This memo describes a search among 13 crystals of space group R3m that contain selenium for one with a longitudinal speed of sound of 3.46 km/s, within 0.07 km/s. Candidates are calculated one by one with PET-OMAD-S in UPET. The table below lists the known mean atomic mass for each candidate.

<table>
<tr><th>candidate</th><th>mean atomic mass (u)</th></tr>
<tr><td>PtPbTeSe</td><td>152.2</td></tr>
<tr><td>MgCd3SeS3</td><td>67.1</td></tr>
<tr><td>Zn4CdSe4S</td><td>72.2</td></tr>
<tr><td>Zn2Hg2Te3Se</td><td>124.2</td></tr>
<tr><td>Zn4Te2SeS</td><td>78.5</td></tr>
<tr><td>MgCdSe2</td><td>73.7</td></tr>
<tr><td>Zn2SeS</td><td>60.4</td></tr>
<tr><td>AgSbSeS</td><td>85.2</td></tr>
<tr><td>BeCdSeS</td><td>58.1</td></tr>
<tr><td>Mg2Cd6Se5S3</td><td>75.9</td></tr>
<tr><td>Sn4Se3S5</td><td>72.7</td></tr>
<tr><td>GePbTeSe</td><td>121.6</td></tr>
<tr><td>Hg4Te2SeS</td><td>146.1</td></tr>
</table>

The selection relies on a trend seen in earlier results for crystals of space group R3m that contain selenium: those with a higher mean atomic mass mostly have a lower longitudinal speed of sound.

1. The search begins with BeCdSeS. Its longitudinal speed of sound is calculated as 4.63 km/s.
2. Since the result exceeds the target, the next candidate should have a higher mean atomic mass. This is GePbTeSe (121.6 u), which gives 3.09 km/s.
3. Since the result falls short of the target, the next candidate should have a lower mean atomic mass. This is AgSbSeS (85.2 u), which gives 3.84 km/s.

The results to date indicate that the sought crystal would have its mean atomic mass in the range 85.2 u to 121.6 u. This follows from the rule that directed the search. Of the candidates still untried, none falls within this range. The best result obtained was 3.09 km/s, for GePbTeSe.